It was to be determined at which pressure the mean nearest-neighbour distance of Al2CoCu (P4/mmm) comes to 2.463 Å within 0.002 Å. Calculations were performed with Quantum ESPRESSO at the PBE level. Runs are available at 0, 2, 4 and 8 GPa only.

A first calculation was made at 4 GPa, yielding 2.482 Å. A value that is too high has been obtained up to this point. Since pressure usually brings the atoms closer together, the setting 8 GPa is selected next, and the result is 2.464 Å. This lies within the tolerance, and the search is ended.